The task is to find a pressure for AlAs (zinc blende). At that pressure, the longitudinal speed of sound should be 5.852 km/s, within 0.006 km/s. Calculations with PBEsol in Quantum ESPRESSO 7.5 answer this. The settings at which a calculation may be performed are restricted to 0, 0.5, 1, 1.5 and 2 GPa.

The first run is at 2 GPa. It gives 5.937 km/s. The first run used a setting at one end of the range. Its result was too high. Only settings on one side remain. The next run uses 1.5 GPa. It gives 5.909 km/s. Draw a straight line through the last two results. It meets the target near 0.48 GPa. The closest setting is 0.5 GPa, which gives 5.850 km/s. The value is close enough to the target. No further runs are needed.